Calculations at the r2SCAN level in VASP 6.6.1 were used to locate the pressure at which ZnGeN2 (Ima2) attains a lattice parameter c of 5.179 Å, to within 0.005 Å. Runs can be carried out only at 0, 5, 10 and 15 GPa, with no intermediate settings.

A first calculation at 5 GPa gives a value of 5.214 Å.

With the current value too high, the choice of the next setting follows from the fact that pressure usually shortens the lattice parameters. Accordingly, 15 GPa is calculated next and yields 5.157 Å.

A straight line through the last two runs reaches the target at about 11.1 GPa. The nearest available setting is 10 GPa, which gives 5.179 Å.

This agrees with the target of 5.179 Å within the tolerance, and the search therefore ends here.

Each of the runs mentioned above appears in the table below, which preserves the order of execution.

| pressure (GPa) | c (Å) |
|---|---|
| 5 | 5.214 |
| 15 | 5.157 |
| 10 | 5.179 |